Adjusting share of Bi replaced by As to reach a target volume per atom for AlGaBiSb (R3m)

Question: at which share of Bi replaced by As does the volume per atom of AlGaBiSb (R3m) reach 26.74 Å³, within 0.30 Å³? Answered with PET-MAD-S 1.6 calculations in UPET. Only the settings 0, 33.3, 66.7 and 100 % are open for runs.

Starting at 100 %, the result is 25.84 Å³. With the first run at one end of the range and its value too low, there is only one direction left to search. 66.7 % comes next and yields 27.31 Å³. The search ends without a match. 66.7 % and 100 % are neighbours among the available settings, and their results bracket 26.74 Å³ without either falling within the tolerance. Closest is 66.7 %, with 27.31 Å³. Linear interpolation puts the target at about 80 %.